The task is to set the pressure so that the maximum zone-centre phonon frequency without LO shift of Si5SnC6 (P3m1) is 884.61 cm⁻¹, give or take 2.00 cm⁻¹. We use GFN1-xTB calculations in tblite 0.8.0. The runs are limited to 0, 1.5, 3, 4.5 and 6 GPa.

The first run is at 0 GPa. It gives 880.91 cm⁻¹. The search started at one end of the range, and the result was too low. That leaves only the settings on one side. I chose 1.5 GPa for the next run. The result was 890.01 cm⁻¹. The settings 0 GPa and 1.5 GPa are neighbours. The target of 884.61 cm⁻¹ lies between their results. Neither result is within the tolerance. The closest one is 0 GPa, with 880.91 cm⁻¹. A straight line between the two results reaches the target at about 0.6 GPa.